### Among sheets that contain oxygen: which crystal has the ionisation energy we need

We have 12 sheets that contain oxygen to choose from. We want one with an ionisation energy of 7.0 eV, give or take 0.1 eV. Each candidate is calculated in turn with PBE+D3(BJ) in VASP 6.6.1.

Earlier calculations give the mean nearest-neighbour distance of each candidate. Here they are.

```
candidate	form	mean nearest-neighbour distance (Å)
AsPO4	single layer	1.60
NbI2O	single layer	2.35
ZrHfO4	2 layers	2.10
CuAuO4F2	single layer	1.63
LiIO4	2 layers	1.84
V2WMoO10	2 layers	1.73
Ge2CO2	2 layers	1.85
WO2	single layer	2.05
TeO2	single layer	1.94
SrBi2O4	2 layers	2.15
Ti2CO2	2 layers	1.88
Li4I2O	3 layers	2.19
```

We can lean on earlier results for sheets that contain oxygen. In those, crystals with a larger mean nearest-neighbour distance mostly had a lower ionisation energy. The choice follows this trend.

We start with NbI2O. The result is 5.2 eV.

That is too low. So next we pick a crystal with a smaller mean nearest-neighbour distance: WO2, at 2.05 Å. It gives 6.4 eV.

Draw a straight line through the last two results. It reaches the target near a mean nearest-neighbour distance of 1.90 Å. The closest remaining candidate is Ti2CO2 (1.88 Å), and it gives 6.7 eV.

From the last two results, a straight line points to a mean nearest-neighbour distance of roughly 1.71 Å. We take V2WMoO10, with 1.73 Å, as the closest. It gives 5.9 eV.

For V2WMoO10, the value went the wrong way. The rule of thumb did not hold here. The mean nearest-neighbour distance is only part of the story, so we continue. We are below the target. So we look for a smaller mean nearest-neighbour distance. AsPO4, at 1.60 Å, gives 8.7 eV.

A linear estimate through the last two points gives a mean nearest-neighbour distance of about 1.68 Å. Among the remaining crystals, CuAuO4F2 is nearest (1.63 Å). We get 7.0 eV.

This is the crystal we were looking for.